Here's the question. At what biaxial strain in the (0001) plane does the density of states near the Fermi level of ReWSe2S2 (P-6m2) reach 0.56 states/eV per atom, within 0.01 states/eV per atom? We answer it with r2SCAN+D3(BJ) calculations in GPAW. We can't pick any setting we like. We can run at 0, +0.75, +1.5 and +2.25 %, and only there.

Start with 0 %. It comes out at 0.45 states/eV per atom. Too low at the extreme setting. So we can drop that end and look only the other way. +0.75 % is next. The result is 0.50 states/eV per atom.

Draw a straight line through the last two runs. It hits the target at about +1.65 %. The nearest setting we can use is +1.5 %. There we get 0.56 states/eV per atom. This one is within the tolerance. So we are finished. It took three runs.